**Finding the biaxial strain in the (11-20) plane that sets the minimum direct gap of CdSe (wurtzite)**

At which biaxial strain in the (11-20) plane does the minimum direct gap of CdSe (wurtzite) reach 0.474 eV, within 0.007 eV? Calculations with PBE+D3(BJ) in CP2K 2026.2 answer this. The available settings are -1.6, -0.8, 0, +0.8 and +1.6 %, and no others.

At 0 %, the first run gives 0.603 eV. The result is too high. To find which way to go, the next run is at −0.8 %. It gives 0.604 eV.

The last step went the wrong way. The next run is at +0.8 %, on the other side. It gives 0.540 eV. A linear estimate from the last two runs gives about +2.45 %. The closest setting we can use is +1.6 %. The result is 0.471 eV. This meets the target. At +1.6 % the value is 0.471 eV.